The aim was to find the biaxial strain in the (001) plane for which W3Mo3B2P2 (Amm2) has a strain normal to the plane of −0.779 %, to a tolerance of 0.200 %. Calculations were carried out with PBEsol in GPAW. Runs are available at -2, -1, +1 and +2 % and at no other settings.

The first run was performed at +2 % and gave −1.449 %. The value obtained so far was too low. Since a crystal that is stretched in a plane usually gets thinner across it, the next run used −1 %, which gave 0.825 %. From a linear estimate through the last two runs, the target should be reached at roughly +1.1 %. At +1 %, the closest accessible setting, the value was −0.751 %. With this value inside the tolerance, the search was concluded.